For W2Te3Se (P3m1), we want to find the biaxial strain in the (0001) plane at which the mean nearest-neighbour distance comes to 2.731 Å, within 0.002 Å. We answer this with calculations using rVV10 in the unnamed plane-wave code. We cannot choose any setting we like here. The only ones we can run are 0, +1.2, +2.4 and +3.6 %.

As a starting point we choose 0 %, and the calculation gives 2.708 Å. At this point the result is too low. Here a basic fact helps us: stretching a crystal usually moves its atoms apart. Following it, we choose +1.2 % for the next run and obtain 2.716 Å.

A straight line through the last two runs reaches the target at about +3.4 %. The nearest setting available is +3.6 %, and it gives 2.734 Å. The results at +1.2 % and +3.6 % lie on either side of the target. A setting between them, +2.4 %, is the natural next choice. It gives 2.725 Å. The search stops here with no match. A straight line between the results for +2.4 % and +3.6 % reaches 2.731 Å at about +3.2 %, but those two neighbouring settings are the nearest we can use, and neither result is within the tolerance. The closer one is +3.6 %, at 2.734 Å.